To find the pressure at which Ga2SbAs (R3m) attains a lattice parameter c of 20.14 Å, within 0.03 Å, we performed a series of PET-OMat-S calculations with UPET. Since runs are possible only at 0, 1.5, 3, 4.5 and 6 GPa, the answer is restricted to these values.

Starting at 0 GPa, we obtain 20.74 Å. It is known that pressure usually shortens the lattice parameters. As the current result was too high, this pointed to 3 GPa as the next setting, and the run there gave 20.39 Å. Drawing a straight line through the last two points suggests that the target is reached at roughly 5.1 GPa. At the nearest available setting, 4.5 GPa, the calculation yields 20.25 Å. The straight line defined by the last two results crosses the target at approximately 5.7 GPa, so the next run was made at 6 GPa, the nearest available setting. It yields 20.12 Å. This value lies within the tolerance, so the search was complete after four runs.